Which of 11 crystals of space group P-3m1 that contain platinum has a formation energy of -0.509 eV/atom, within 0.040 eV/atom? To answer this, the formation energy is calculated with PET-MAD-S 1.6 in UPET for one candidate after another.

Previous calculations provide the volume per atom for all candidates, summarised here.

| candidate | volume per atom (Å³) |
|---|---|
| CuPtSn2 | 19.7 |
| K2PtC2 | 23.5 |
| Ag2PtF6 | 12.8 |
| Al2PtIr | 14.0 |
| K2PtSi2 | 37.7 |
| Rb2PtC2 | 25.8 |
| Cs4PdPtC4 | 29.1 |
| Cs2PtC2 | 29.0 |
| Na2PtSi2 | 28.8 |
| Al2CuPt | 16.2 |
| Al3Pt2 | 16.0 |

Among crystals of space group P-3m1 that contain platinum, a larger volume per atom has mostly gone together with a higher formation energy in earlier results, and the search uses this to choose the next candidate. Starting with CuPtSn2, the calculated formation energy is -0.314 eV/atom. Since the value is too high, the next choice is Al2CuPt, with a smaller volume per atom of 16.2 Å³. The result is -0.497 eV/atom. This is the crystal the search was looking for.